Which of these 15 crystals that contain germanium reaches a shear modulus of 114 GPa? A miss of up to 3 GPa is allowed. We compute the shear modulus of one candidate after another, using MACE-MPA-0 in MACE.

From earlier calculations we have the formation energy of all candidates. The table lists them.

| candidate | formation energy (eV/atom) |
|---|---|
| Ca2TiGeO6 (R3) | -2.8226 |
| ZnNi2Ge (Heusler) | -0.2280 |
| ZrNiGe2 (P4/nmm) | -0.5926 |
| Si5Ge2Sn (Pm) | 0.0600 |
| CoNi2AgGe4 (Pm) | -0.1054 |
| SiGe4SnN8 (Pm) | -0.1858 |
| CaSi2Ge2 (P-3m1) | -0.0888 |
| Ge4SnPb3 (P-43m) | 0.1996 |
| Ti4Si3Ge (Fmmm) | -0.5092 |
| SiGe3C2S2O2 (P1) | -0.3756 |
| Cs3CuGe4 (Pmmn) | -0.1965 |
| Si4Ge3Pb4C5 (Pm) | 0.6534 |
| Fe2CoGe (F-43m) | -0.1278 |
| HfSiGeSnO8 (Cmmm) | -2.4218 |
| Mg3Si2GeSb6 (P31m) | 0.0336 |

Earlier work on crystals that contain germanium helps here. In those crystals, the shear modulus mostly falls as the formation energy rises. So we pick candidates accordingly.

We begin with Si5Ge2Sn. It gives 37 GPa.

The value falls short. We choose HfSiGeSnO8 next, since its formation energy, -2.4218 eV/atom, is lower. It gives 115 GPa.

This is the crystal we were looking for.